**Determination of the shear strain between [11-20] and [0001] at which Si3Ge2 (R3m) attains a specified minimum direct gap**

At which shear strain between [11-20] and [0001] does the minimum direct gap of Si3Ge2 (R3m) come to 0.910 eV, to within 0.006 eV? This is answered here by PBE calculations using Quantum ESPRESSO 7.5. The available settings are restricted to 0, +1.2, +2.4 and +3.6 %.

At 0 %, a value of 0.940 eV is obtained. At the outermost setting used in the first run, the value came out too high, which leaves only the settings on one side. Of these, +1.2 % is taken next and gives 0.906 eV.

Agreement with the target within the tolerance is reached, and the search is closed, two runs having been made. From interpolation between the runs, about +1.06 % is estimated for exactly 0.910 eV.